This section finds the biaxial strain in the (0001) plane that gives Si2Ge2SnC (P3m1) a strain normal to the plane of 0.81 %, within 0.07 %. All runs used PBEsol as implemented in the unnamed plane-wave code. Only -2, -1, +1 and +2 % are available as settings for the runs.

The first run, at +1 %, gives -0.36 %. The current result is too low. Because a crystal that is stretched in a plane usually gets thinner across it, the search moved to -1 %, which gave 0.37 %. The linear estimate is -2.2 %. The nearest setting we can use is -2 %. It gives 0.77 %. This is within the tolerance, and the search ends.